This search goes through 11 crystals that contain gallium to find one with a formation energy of -0.107 eV/atom, within 0.020 eV/atom. Candidates are calculated one by one with MACE-MPA-0+D3(BJ), using MACE. From earlier calculations, the volume per atom of every candidate is already known:

```json
[
  {"candidate": "GaIn4As5 (R3m)", "volume per atom (Å³)": 27.62},
  {"candidate": "AlGa5As6 (Cm)", "volume per atom (Å³)": 22.83},
  {"candidate": "GaIn4As5 (Imm2)", "volume per atom (Å³)": 27.56},
  {"candidate": "GaInSe2 (R3m)", "volume per atom (Å³)": 27.09},
  {"candidate": "AlGaInSb3 (P3m1)", "volume per atom (Å³)": 30.64},
  {"candidate": "Lu2GaBiO6 (P-6m2)", "volume per atom (Å³)": 13.87},
  {"candidate": "ZnGa6SiN8 (Pm)", "volume per atom (Å³)": 11.17},
  {"candidate": "AlGa2SbAs2 (Imm2)", "volume per atom (Å³)": 24.66},
  {"candidate": "AlGa4InSb6 (Cm)", "volume per atom (Å³)": 29.65},
  {"candidate": "Ga2In2TeSe3 (P3m1)", "volume per atom (Å³)": 27.84},
  {"candidate": "GaIn5As3P3 (Pm)", "volume per atom (Å³)": 26.26}
]
```

For crystals that contain gallium, earlier results give a useful rule: when the volume per atom is larger, the formation energy is mostly higher too. The choice below follows this rule.

Starting with AlGa5As6, we obtain -0.338 eV/atom.

This is too low, so the next candidate should have a larger volume per atom. We take GaIn5As3P3, whose volume per atom is 26.26 Å³. It gives -0.201 eV/atom.

Linear estimate from the last two results: volume per atom about 28.61 Å³. The nearest remaining candidate, Ga2In2TeSe3 at 27.84 Å³, gives -0.457 eV/atom.

The result for Ga2In2TeSe3 moved away from the target, against the rule of thumb. So the volume per atom does not decide everything. The search continues. To raise the result, we choose a larger volume per atom. The candidate AlGaInSb3 (30.64 Å³) gives -0.066 eV/atom.

From the last two results, a straight line points to a volume per atom near 30.35 Å³. AlGa4InSb6 is nearest among those left, with 29.65 Å³, and gives -0.094 eV/atom.

The result lies within the tolerance around the target, which makes this crystal the answer to the search.